We're searching for the strain along [1-100] under uniaxial stress that gives Ga2TeSe (P-6m2) a volume per atom of 26.941 Å³, plus or minus 0.020 Å³, by running PBE+D3(BJ) in the unnamed code at several settings. Runs exist for -3, -2, -1 and 0 %. Those are the only settings we can pick from.

The first run, at 0 %, gives 27.211 Å³. The current value is too high. It is known that stretching a crystal usually gives it more volume. Following that, the next setting is −1 %, with a result of 27.074 Å³. If we draw a straight line through the last two runs, it reaches the target at about −2.0 %. The nearest setting we can use is −2 %, and that gives 26.934 Å³. That is within the tolerance, so the search ends here, after three runs.

For reference, here is every run in the order it was made.

| strain (%) | volume per atom (Å³) |
|---|---|
| 0 | 27.211 |
| −1 | 27.074 |
| −2 | 26.934 |